**Searching crystals that contain osmium for a wanted formation energy**

Which of 9 crystals that contain osmium has a formation energy of −1.094 eV/atom, within 0.050 eV/atom? We calculate the formation energy with r2SCAN in VASP, one candidate at a time. For each candidate, the mean nearest-neighbour distance is already known from earlier calculations. The values are collected in the following table.

| candidate | mean nearest-neighbour distance (Å) |
|---|---|
| AlOs3 (Fm-3m) | 2.637 |
| Os2As2O7 (Fd-3m) | 2.015 |
| NiPt2Os (P4/mmm) | 2.687 |
| Li3PdOs3O8 (R-3m) | 2.091 |
| AlOs2W (Heusler) | 2.649 |
| NbOsO4 (Cmmm) | 2.009 |
| Os2Sb2O7 (Fd-3m) | 2.055 |
| CrOsO6 (P4/mbm) | 1.829 |
| OsAs2 (Pnnm) | 2.456 |

Among crystals that contain osmium, a larger mean nearest-neighbour distance usually goes with a higher formation energy, according to earlier results. This helps us decide which candidate to try next.

The search opens with AlOs3, whose calculated formation energy is 0.195 eV/atom. Too high. The next candidate should have a smaller mean nearest-neighbour distance, so we pick Os2As2O7, with 2.015 Å, and get −0.857 eV/atom. A linear estimate from the last two results suggests a mean nearest-neighbour distance of roughly 1.875 Å. CrOsO6, with 1.829 Å, is the nearest candidate left, and its result is −1.136 eV/atom. This crystal matches the target of −1.094 eV/atom, so the search ends after three runs.